Pt2Se3S (P3m1): the share of Se replaced by Te at which a target lattice parameter c is reached

Sought is the share of Se replaced by Te at which Pt2Se3S (P3m1) has a lattice parameter c of 9.757 Å (within 0.010 Å). Calculations with PBE+D3(BJ) in GPAW are used for this. Runs can be performed at the following settings only: 0, 33.3, 66.7 and 100 %.

A first run at 0 % gives 9.513 Å.

Too low a value was returned by the first run, made at an extreme setting. This left settings on a single side, of which 66.7 % was taken next. It gave 9.595 Å.

The value moved toward the target without reaching it. Going further, to 100 %, gives 9.754 Å.

The target of 9.757 Å is reached within the tolerance. No further settings were tried.